Which of the films with (11-20) faces has the wanted ionisation energy

The goal is an ionisation energy of 4.911 eV, with a tolerance of 0.040 eV, among 16 films with (11-20) faces. We work through them one by one with PBE calculations in GPAW. The structures weren't relaxed again. They had been relaxed with PBEsol before.

Earlier calculations give us the band gap for each candidate. They are collected here:

| candidate | crystal structure | film | band gap (eV) |
|---|---|---|---|
| Si(11-20) | P6_3/mmc | 15.3 Å, H-capped | 0.9 |
| AgBiS2(11-20) | R-3m | 4.1 Å | 2.2 |
| Si2GeSn(11-20) | P3m1 | 8.1 Å, H-capped | 1.4 |
| TiSiGeC(11-20) | P3m1 | 7.3 Å | 0.4 |
| Hg2TeS(11-20) | P3m1 | 4.4 Å | 1.7 |
| ScTlSe2(11-20) | R-3m | 7.8 Å | 1.3 |
| GaIn2As3(11-20) | P3m1 | 8.4 Å | 1.0 |
| AlGaInAs3(11-20) | P3m1 | 4.1 Å | 1.7 |
| Na2YBiS4(11-20) | – | 8 Å, Y at the surface | 2.7 |
| AgAuI2(11-20) | R3m | 4.6 Å | 1.6 |
| AlIn2Sb3(11-20) | P3m1 | 6.8 Å | 0.2 |
| HgCdTe2(11-20) | P3m1 | 4.6 Å | 2.1 |
| BaAg2S2(11-20) | P-3m1 | 6.5 Å | 1.2 |
| PtTeSe(11-20) | P3m1 | 3.9 Å | 0.3 |
| VGe2Sb(11-20) | R3m | 3.6 Å | 0.3 |
| GaInSbP(11-20) | P3m1 | 4.2 Å | 1.4 |

The choice is guided by earlier results for films with (11-20) faces, in which a larger band gap mostly came with a higher ionisation energy.

So we try HgCdTe2(11-20) first, and the ionisation energy is 5.205 eV.

Since that's too high, we look for a smaller band gap. For AgAuI2(11-20) the band gap is 1.6 eV, and the result is 4.920 eV.

This is close enough to the target of 4.911 eV, so the search can stop with this crystal.